We want to find the strain along [100] under uniaxial stress that brings the mean nearest-neighbour distance of Ba2TiPbO6 (Pmm2) to 2.1229 Å, give or take 0.0020 Å, using PBEsol in VASP 6.6.1. Runs can be done at -3.6, -2.4, -1.2 and 0 %, but not at any setting in between or beyond.

Our starting point is 0 %, which gives 2.1392 Å. The current result is too high. Given that stretching a crystal usually moves its atoms apart, the setting −2.4 % is the sensible next step, and it yields 2.1275 Å. A straight line through the last two runs reaches the target at about −3.3 %. The nearest available setting is −3.6 %, which gives 2.1187 Å. None of the available settings works. The target of 2.1229 Å falls between the results for the neighbours −3.6 % and −2.4 %, and both miss by more than the tolerance. Of the two, −3.6 % comes closest with 2.1187 Å. A straight line between the results suggests about −3.0 %.